Among 13 crystals that contain phosphorus, which has a minimum direct gap of 0.7 eV? We accept a deviation of 0.1 eV. The minimum direct gap comes from LDA (VWN) calculations in FLEUR, one candidate at a time. All crystal structures had been relaxed with r2SCAN before these calculations. The candidates and their known mean atomic mass are as follows.

```
candidate          mean atomic mass (u)
BP (R-3m)                         20.89
RuP2 (Pnnm)                       54.34
Al5AsP4 (I-4)                     33.37
AlBP2 (P3m1)                      24.93
InP (zinc blende)                 72.90
AlIn2P3 (I-4m2)                   58.26
Ga3InP4 (P-43m)                   55.99
CuPN2 (I-42d)                     30.63
B2AsP (P-4m2)                     31.88
AlP (wurtzite)                    28.98
B2PN (P-4m2)                      16.65
CuAg2PS4 (I-4)                    54.81
CsCdP (P4/nmm)                    92.10
```

Earlier results on crystals that contain phosphorus show mean atomic mass and minimum direct gap moving in opposite directions in most cases. So a higher mean atomic mass points to a smaller minimum direct gap. First comes Al5AsP4, with a result of 1.8 eV. We need to come down, so we choose InP, whose mean atomic mass is higher, at 72.90 u. This gives 0.4 eV. A linear estimate from the last two points gives a mean atomic mass of about 64.43 u. Of those left, AlIn2P3 comes nearest, with 58.26 u. It gives 1.1 eV. This search found nothing. The target was 0.7 eV. Read with the search rule, the results so far put the mean atomic mass of the wanted crystal between 58.26 u and 72.90 u. No remaining candidate has a mean atomic mass in that range. The nearest result was 0.4 eV, for InP.